Which of 12 crystals of two elements has an effective electron mass of 0.50 mₑ, within 0.02 mₑ? To find out, we calculate the effective electron mass with TASK in GPAW 26.7.0, one candidate at a time. The structures themselves were not relaxed in these calculations. That step had been done earlier with PBEsol. The minimum direct gap of every candidate is known from previous calculations. Here they are:

\begin{tabular}{lrr}
\hline
candidate & structure & minimum direct gap (eV) \\
\hline
BaSe & rock salt & 3.55 \\
CsAu & CsCl type & 2.66 \\
SiO2 & rutile & 7.77 \\
KF & rock salt & 10.07 \\
RbF & rock salt & 9.42 \\
GaN & wurtzite & 3.14 \\
PbS & rock salt & 1.26 \\
GeO2 & P3\_221 & 5.33 \\
InN & wurtzite & 0.50 \\
AlAs & zinc blende & 3.72 \\
GaN & zinc blende & 2.92 \\
InAs & zinc blende & 0.68 \\
\hline
\end{tabular}

Among crystals of two elements, a larger minimum direct gap has mostly gone together with a larger effective electron mass in earlier results. That helps decide which candidate to try.

We start with GaN (zinc blende), which comes out at 0.19 mₑ. The result is below the target, so we turn to a crystal with a larger minimum direct gap, namely RbF (9.42 eV), which gives 0.51 mₑ. This crystal fits the target of 0.50 mₑ, and the search ends here.